The task is to find, among 14 films with (11-20) faces, a crystal whose electron affinity is 4.170 eV within 0.100 eV. Each candidate is calculated in turn with revPBE, using GPAW 26.7.0. All calculations start from structures that had been relaxed with PBE.

Earlier calculations give the band gap of each candidate:

| candidate | crystal structure | film | band gap (eV) |
|---|---|---|---|
| Zn3CdSe2S2(11-20) | P3m1 | 4.0 Å | 2.8 |
| Cs2O(11-20) | R-3m | 10.7 Å | 0.6 |
| Zn3CdS4(11-20) | – | 8 Å, S at the surface | 2.4 |
| Zr2Rh2BiSb(11-20) | R3m | 4.5 Å | 0.3 |
| CaClF(11-20) | P6_3/mmc | 5.9 Å | 4.9 |
| MgHgS2(11-20) | R3m | 8.3 Å | 1.8 |
| Mg2Zn8Te5S5(11-20) | – | 8 Å, Te at the surface | 2.4 |
| CdS(11-20) | wurtzite | 8.4 Å | 2.0 |
| Ag2BrCl(11-20) | R-3m | 8.1 Å | 1.2 |
| GaInAsP(11-20) | R3m | 8.3 Å | 1.3 |
| Cd2SeS(11-20) | R-3m | 7.9 Å | 0.3 |
| YAlO3(11-20) | – | 11 Å, O at the surface | 4.1 |
| BaSrF4(11-20) | R-3m | 8.6 Å | 5.4 |
| GaAlSb2(11-20) | R3m | 4.4 Å | 1.3 |

Earlier results for films with (11-20) faces show that those with a larger band gap mostly have a smaller electron affinity. This guides the choice of the next candidate. For the first candidate, Zn3CdS4(11-20), the result is 3.740 eV. Below the target: the next choice is CdS(11-20), with a smaller band gap of 2.0 eV, giving 4.156 eV. The match is within the tolerance, so the search over crystals is complete.